For CuAuO4 (Amm2), we search for the pressure that brings the lattice parameter c to 9.98 Å, allowing a deviation of 0.02 Å. All runs use PBE+D3(BJ) in GPAW 26.7.0. Only the following settings are available for runs: 0, 1, 2 and 4 GPa.

At 0 GPa, the starting point, the result is 10.04 Å.

Our current result is too high. We know that pressure usually shortens the lattice parameters, and this tells us to move to 1 GPa. There the value is 9.95 Å. We are left with two neighbouring settings, 0 GPa and 1 GPa, whose results bracket the target of 9.98 Å without either falling within the tolerance. The closer result belongs to 1 GPa: 9.95 Å. A straight line through both results meets the target at about 0.7 GPa.